**Searching crystals that contain tantalum for a target formation energy**

Target: formation energy of -1.2483 eV/atom ± 0.0400 eV/atom among 9 crystals that contain tantalum. Candidates are calculated one by one with PBEsol in VASP 6.6.1. The mean atomic mass is already known for every candidate:

| candidate | structure | mean atomic mass (u) |
|---|---|---|
| TaInS2 | P6_3/mmc | 90.0 |
| Ta4Co7Cu | C2/m | 100.0 |
| TaVAl2O8 | P2 | 34.5 |
| Ta3NbCo8 | P3m1 | 92.3 |
| ZrTaWC3 | P3m1 | 82.0 |
| Ta4Co7Ag | C2/m | 103.7 |
| TaCoNi3Ge | P3m1 | 81.4 |
| TaNbCo6 | P-6m2 | 78.4 |
| Ta5NbV2S12 | P321 | 74.2 |

Earlier results for crystals that contain tantalum show that those with a higher mean atomic mass mostly have a higher formation energy. This guides the choice of the next candidate.

Ta4Co7Ag is calculated first and gives -0.0738 eV/atom.

Too high. TaNbCo6, whose mean atomic mass is 78.4 u, is lower in mean atomic mass and gives -0.2483 eV/atom.

Too high, so a crystal with a lower mean atomic mass is next: Ta5NbV2S12 (mean atomic mass 74.2 u). It gives -1.2495 eV/atom.

This crystal matches the target within the tolerance, which ends the search after three runs.